The question here is which of 15 crystals of space group P-4m2 reaches a minimum optical phonon frequency of 103.65 cm⁻¹, give or take 3.00 cm⁻¹. We calculated the minimum optical phonon frequency one candidate at a time, using PBEsol in GPAW. Here are the volumes per atom of all the candidates, as found in earlier calculations.

| candidate | volume per atom (Å³) |
|---|---|
| ZnPbTe2 | 35.8 |
| In2SbP | 29.5 |
| ZnHgS2 | 22.2 |
| TiSiC2 | 11.7 |
| In3AgP2Te2 | 28.8 |
| In3AgAs2Te2 | 30.4 |
| NaLiHgTe2 | 30.1 |
| In3AgSb2Te2 | 33.6 |
| BeSnS2 | 21.0 |
| GaBAs2 | 18.0 |
| AlBiSb2 | 35.2 |
| CdPbTe2 | 39.8 |
| KTiCuN2 | 15.6 |
| MgCdS2 | 23.5 |
| ScZnAlC2 | 13.2 |

To pick candidates, we used a trend from earlier results for crystals of space group P-4m2. There, a larger volume per atom mostly comes with a lower minimum optical phonon frequency.

We started with In3AgAs2Te2, which gives 28.28 cm⁻¹.

That falls short of the target. Moving to a smaller volume per atom, we tried GaBAs2 at 18.0 Å³, which gives 105.03 cm⁻¹.

This matches 103.65 cm⁻¹ within the tolerance, so the search is over.